There are 10 crystals that contain chlorine to choose from. We want a longitudinal speed of sound of 4.72 km/s, with a tolerance of 0.08 km/s. UPET computes one candidate at a time with PET-OMat-S.

The table below lists the known mean atomic mass of each candidate.

```
candidate,mean atomic mass (u)
Na4MnNiCl8 (P2/m),34.9
NaAuCl2 (P4/mmm),72.7
CaClF (P4/nmm),31.5
KNa2Cl3 (Immm),31.9
Li6VBr2Cl6 (Fm-3m),31.0
Pd2Sb2PCl (P2_1),87.1
CsHgCl3 (cubic perovskite),88.0
Cs2KLiCl4 (P4mm),56.7
RbKLiInCl6 (F-43m),45.9
Cs2ZrPCl (P-6m2),84.7
```

The choice rests on earlier results for crystals that contain chlorine. There, a higher mean atomic mass mostly comes with a lower longitudinal speed of sound.

The first candidate is NaAuCl2. Its longitudinal speed of sound comes out as 2.79 km/s. This is too low. So a crystal with a lower mean atomic mass comes next. That is CaClF, with a mean atomic mass of 31.5 u. It gives 5.22 km/s. The linear estimate from the last two results is a mean atomic mass of about 40.0 u. The closest remaining candidate is Na4MnNiCl8, with 34.9 u. Its result is 4.11 km/s. The value falls short of the target. We pick a lower mean atomic mass. KNa2Cl3 has 31.9 u and yields 4.14 km/s. Final step: no candidate qualifies. The results so far call for a mean atomic mass between 31.5 u and 31.9 u. The search rule points to the same range. None of the candidates not yet tried lies there. Of all four runs, the closest result was 5.22 km/s, for CaClF.